Among 12 films that contain antimony, one with an ionisation energy of 6.1 eV is wanted, to within 0.1 eV. The ionisation energy is obtained for each candidate in turn with WC, using SIESTA. The geometries were taken from an earlier relaxation with PBEsol. The following table lists the band gap of the candidates, drawn from calculations carried out earlier.

\begin{tabular}{lrrr}
\hline
candidate & crystal structure & film & band gap (eV) \\
\hline
ZnSb(010) & Pbca & 3.8 Å & 1.04 \\
Al2SbP(11-20) & P3m1 & 6.1 Å & 0.47 \\
In2SbAs(110) & – & 9 Å, Sb at the surface & 0.73 \\
InBSbP(11-20) & P3m1 & 7.8 Å & 0.83 \\
In3SbAsP(010) & Cm & 6.5 Å & 0.36 \\
CdSbS2Br(010) & C2/m & 7.8 Å & 1.84 \\
AlGa2Sb2As(010) & Imm2 & 4.2 Å & 1.16 \\
Ga3Sb2As(100) & Imm2 & 8.4 Å & 0.78 \\
GaIn2SbAs2(11-20) & P3m1 & 8.6 Å & 0.96 \\
Y2CoAgSb2(11-20) & R3m & 4.6 Å & 0.22 \\
AlGaSbAs(11-20) & P3m1 & 4.2 Å & 1.62 \\
BiSbSe3(100) & Pnma & 5.8 Å & 0.93 \\
\hline
\end{tabular}

In earlier results for films that contain antimony, a higher ionisation energy was mostly found where the band gap was larger. This relation, limited to films that contain antimony, is used to select candidates.

The first candidate is Y2CoAgSb2(11-20), with an ionisation energy of 3.3 eV. The result is below the target, which points to a crystal with a larger band gap. CdSbS2Br(010), whose band gap is 1.84 eV, gives 6.1 eV. CdSbS2Br(010) meets the target with 6.1 eV.